**Screening of crystals that contain oxygen for refractive index**

Which of 10 crystals that contain oxygen has a refractive index of 2.42, within 0.04? To answer this, the refractive index is calculated for one candidate at a time with PBE in Quantum ESPRESSO.

Values of the band gap, taken from earlier calculations, are shown for every candidate in the table.

```
candidate,structure,band gap (eV)
SrTiO3,R3m,2.19
HfSi3O8,C2/m,3.50
TaAlO4,I-4m2,2.42
TiO2,rutile,1.85
RbKHgO2,I4mm,2.16
SiO2,I4_1/amd,5.82
CsClO3,R3m,5.34
Hf2N2O,Cmc2_1,3.36
Ba2ScTaO6,P4/mmm,1.13
LaAgSO,P4/nmm,1.34
```

For crystals that contain oxygen, earlier results indicate that the refractive index is mostly lower where the band gap is larger. This trend guides the choice. Calculation begins with LaAgSO, which gives 2.64. This is too high, so a crystal with a larger band gap comes next: SrTiO3, whose band gap is 2.19 eV. It gives 2.41. The search concludes with SrTiO3, whose value of 2.41 meets the target.